## A screen of films that contain lead by electron affinity

Which of 9 films that contain lead had an electron affinity of 4.088 eV, within 0.040 eV? The electron affinity was calculated for one candidate at a time with PBEsol in Quantum ESPRESSO. Previous calculations supplied the starting point, namely the band gap of each candidate, listed here.

\begin{tabular}{lrrr}
\hline
candidate & crystal structure & film & band gap (eV) \\
\hline
CaPbTeS(11-20) & – & 9 Å, S at the surface & 1.467 \\
Pb3Se2S(001) & Immm & 12.8 Å & 0.727 \\
Pb3SeS2(10-10) & P-3m1 & 11.0 Å & 0.752 \\
SnPb4Se3S2(11-20) & R-3m & 4.2 Å & 1.380 \\
ZnPbS2(11-20) & R3m & 7.8 Å & 1.706 \\
GeSnPbC(11-20) & P3m1 & 8.1 Å & 0.385 \\
Pb5TeSe2S2(100) & I4mm & 4.3 Å & 1.498 \\
Pb3Te2Se(10-10) & P-3m1 & 11.6 Å & 0.377 \\
Pb4TeSeS2(100) & C2/m & 7.0 Å & 0.358 \\
\hline
\end{tabular}

The choice of candidates drew on a pattern seen earlier in films that contain lead: where the band gap was larger, the electron affinity was mostly smaller. Pb5TeSe2S2(100) was calculated first. Its electron affinity came to 3.339 eV. Since the value was below the target, Pb3SeS2(10-10) was tried next, with a smaller band gap of 0.752 eV. The result was 4.114 eV. This crystal met the target, and the search ended there.